The aim here is to find the strain along [110] under uniaxial stress at which InP (zinc blende) has a transverse strain of -0.37 %, within 0.07 %. The calculations use PBEsol in VASP 6.6.1. The available runs cover -2.4, -1.2, +1.2 and +2.4 %, and nothing in between or beyond.

The search begins at +2.4 %, with a result of -0.68 %. The value so far is too low. Since a crystal that is stretched in one direction usually shrinks across it, the next setting to try is +1.2 %, which gives -0.34 %. That result is within the tolerance, which ends the search.